Target: an effective hole mass of 0.29 mₑ, within 0.04 mₑ, among 11 crystals of four elements. Each candidate is calculated separately with PBEsol in VASP 6.6.1.

For each candidate, the band gap from earlier calculations is as follows.

| candidate | structure | band gap (eV) |
|---|---|---|
| Zn2GaAgS4 | I-42m | 1.465 |
| CdPb3Se2S2 | R-3m | 0.420 |
| Al2In2As3P | Fmm2 | 0.850 |
| Cs2SnI3Cl3 | R3m | 0.782 |
| SrCa2Ti3O9 | Amm2 | 2.083 |
| Zn4Sn4SbP7 | P1 | 0.316 |
| Al3GaAs2P2 | P3m1 | 1.264 |
| Zn4TeSeS2 | I-42m | 1.243 |
| AlGa2Sb2P | I-4m2 | 0.431 |
| LiHf2InO6 | R3 | 3.992 |
| Hf2SnPb3O9 | P3m1 | 2.966 |

The selection uses a trend seen in earlier results for crystals of four elements: a larger band gap mostly comes with a larger effective hole mass. Starting with Zn4Sn4SbP7 gives 0.11 mₑ. The result is too low. Al2In2As3P, with a larger band gap of 0.850 eV, follows and gives 0.14 mₑ. The value is below the target. The next candidate, Zn4TeSeS2, has a larger band gap (1.243 eV) and gives 0.26 mₑ. This meets the target within the tolerance, and the search among the crystals ends here.